Tuning the lattice parameter c of GeO2 (P6_222) through the pressure

Sought is the pressure at which GeO2 (P6_222) has a lattice parameter c of 5.9756 Å (within 0.0005 Å). Calculations with PBE in CP2K are used for this. No settings other than 0, 3, 6 and 9 GPa are accessible for the runs.

A first run at 6 GPa gives 6.0100 Å. This lies above the target. To see which way to go, a second run is made at 0 GPa, which gives 5.9754 Å. The target of 5.9756 Å is reached within the tolerance. No further settings were tried.